Finding the biaxial strain in the (10-10) plane that gives WSi2 (P6_222) the wanted mean nearest-neighbour distance

The question is at which biaxial strain in the (10-10) plane the mean nearest-neighbour distance of WSi2 (P6_222) reaches 2.5945 Å, within 0.0020 Å. We answer it with PET-OMAD-S calculations in UPET. The set of possible runs is limited to 0, +0.75, +1.5 and +2.25 %.

Our first setting is 0 %, and it gives 2.5623 Å. The current value is too low. It is known that stretching a crystal usually moves its atoms apart. Following that, the next setting is +0.75 %, with a result of 2.5767 Å. A linear estimate from the last two points puts the target near +1.68 %. So we go to +1.5 %, the closest available setting, and get 2.5882 Å. A straight line through the last two results hits the target at roughly +1.91 %. The nearest setting to that is +2.25 %, which gives 2.5955 Å. So the result falls within the tolerance, and the search is finished after four runs.